We look for the strain along [0001] under uniaxial stress that brings the transverse strain of CrSi2 (P6_422) to 0.565 %. A deviation of 0.050 % is allowed. The method is PBEsol, in VASP. We can run the calculation at -2.4, -1.2, +1.2 and +2.4 % only.

The calculation at +1.2 % comes first. It gives −0.256 %. The current value is too low. Physics tells us that a crystal that is stretched in one direction usually shrinks across it. This points to −1.2 %, which gives 0.273 %. A straight line through the last two runs reaches the target at about −2.5 %. The nearest available setting is −2.4 %. It gives 0.564 %. This meets the target 0.565 %. No further runs are needed.

The table gives every run from above, in the order of calculation.

```
strain (%)  transverse strain (%)
1.2                        −0.256
−1.2                        0.273
−2.4                        0.564
```